Substitution energy as a selection criterion for indium-doped crystals

The aim is to identify which of 9 indium-doped crystals has a substitution energy of 0.78 eV within 0.06 eV. Candidates are calculated one after another with SevenNet-l3i5 in SevenNet.

For each candidate, the distance to the site's neighbours obtained in earlier calculations is shown below.

```
candidate,crystal structure,defect,mean distance to neighbours (Å)
Hf2Al3Cu,R-3m,"In-doped, cell of 24 atoms",2.672
Sc3Ta3Al2N2,Amm2,"In-doped, cell of 30 atoms",3.053
SrAl2Si2,P-3m1,"In-doped, cell of 30 atoms",2.757
SiC,wurtzite,"In-doped, cell of 36 atoms",2.161
TiSn3SeS7,Cm,"In-doped, cell of 24 atoms",2.650
Cr2CuSe4,spinel,"In-doped, cell of 28 atoms",2.600
Ge2SiN4,I-42d,"In-doped, cell of 28 atoms",2.113
AlCoCu,half-Heusler,"In-doped, cell of 24 atoms",2.471
HfPbO3,Pbam,"In-doped, cell of 40 atoms",2.456
```

For indium-doped crystals, it is known from earlier results that a larger distance to the site's neighbours is mostly accompanied by a lower substitution energy. This trend is used to select the next candidate.

1. A first calculation is made for In-doped SiC, yielding 3.20 eV.
2. The last result exceeds the target. A candidate with a larger distance to the site's neighbours is therefore calculated: In-doped SrAl2Si2 (2.757 Å), which yields 0.83 eV.

This is within the tolerance around the target of 0.78 eV, so this crystal is the one sought. The search is ended after two runs.